Which biaxial strain in the (001) plane puts the density of VWC2 (Pmm2) at 11.551 g/cm³, within 0.030 g/cm³? Calculations with MACE-MPA-0 in MACE 0.3.16 settle it. Runs are only available at -4.5, -3, -1.5 and 0 %.

A first run at 0 % gives 10.923 g/cm³. Stretching a crystal usually lowers its density. With the current value too low, that points to -1.5 %, and the run there gives 11.128 g/cm³. A linear estimate from the last two runs points to about -4.6 %, so I ran the nearest setting, -4.5 %: 11.546 g/cm³. That is close enough, so the search stops after three runs.